### Which strain along [100] under uniaxial stress brings AlInCu2O4 (C2/m) to the target mean nearest-neighbour distance?

We want the strain along [100] under uniaxial stress that brings the mean nearest-neighbour distance of AlInCu2O4 (C2/m) to 1.8763 Å, allowing 0.0009 Å either way. Calculations with PBEsol in Quantum ESPRESSO 7.5 settle this. The workflow supports runs at -1, -0.5, 0, +0.5 and +1 % and at no other settings.

At 0 %, the first run gives 1.8842 Å.

With the value too high at this point, the physics helps: stretching a crystal usually moves its atoms apart. Following that, the next setting is −0.5 %, which gave 1.8793 Å.

Drawing a straight line through the last two results puts the target at about −0.81 %. We run at −1 %, the closest setting available, and get 1.8757 Å.

That is within the tolerance, so the search stops here.